Among 11 crystals with the half-Heusler structure, one with a minimum direct gap of 4.138 eV to within 0.060 eV is sought. Each candidate in turn is calculated with PBEsol in Quantum ESPRESSO. From earlier calculations, the formation energies of the candidates are as follows.

```
candidate	formation energy (eV/atom)
NaSrAs	-0.84
TaRuBi	0.02
ZrCoBi	-0.48
BaSrSn	-0.59
ZrPtSi	-1.06
HfPdSn	-0.08
LiAgS	-0.69
RbNaSe	-0.96
TaIrGe	-0.59
ZrPtGe	-1.03
MgHF	-1.77
```

For crystals with the half-Heusler structure, previous results indicate that the minimum direct gap is mostly smaller where the formation energy is higher. The search uses this to select candidates.

The calculation for the first candidate, TaRuBi, yields 0.855 eV.

The result is too low. The next candidate therefore has a lower formation energy: MgHF, at -1.77 eV/atom, which gives 4.134 eV.

This crystal meets the target, and the search ends after two runs.